Search among 11 crystals that contain magnesium for a band gap of 2.064 eV (tolerance 0.100 eV). Each candidate run separately, PW91 in FLEUR MaX-R8.1. Input structures: relaxed with LDA. Known mean atomic mass for all candidates:

| candidate | mean atomic mass (u) |
|---|---|
| Mg3SeS2 (P-3m1) | 36 |
| KMgSb (P4/nmm) | 62 |
| MgZn2CdO4 (P-4m2) | 41 |
| MgCuAg (Imma) | 65 |
| MgZnO2 (P3m1) | 30 |
| MgZnO2 (P-4m2) | 30 |
| MgCuHg (Imma) | 96 |
| Mg3SeS2 (P3m1) | 36 |
| MgZnO2 (R3m) | 30 |
| MgZnCu (Imma) | 51 |
| MgZnO2 (R-3m) | 30 |

Guide for the search: in earlier results for crystals that contain magnesium, band gap mostly falls as mean atomic mass rises, a higher mean atomic mass going with a smaller band gap.

First candidate: MgZnO2 (R-3m). Band gap: 2.930 eV.

Too high, so the search moves to a higher mean atomic mass. MgZnCu, with 51 u, gives 0.000 eV.

Below target, so lower mean atomic mass next: Mg3SeS2 (P-3m1), mean atomic mass 36 u, gives 2.090 eV.

Accepted as the crystal looked for. Total: three runs.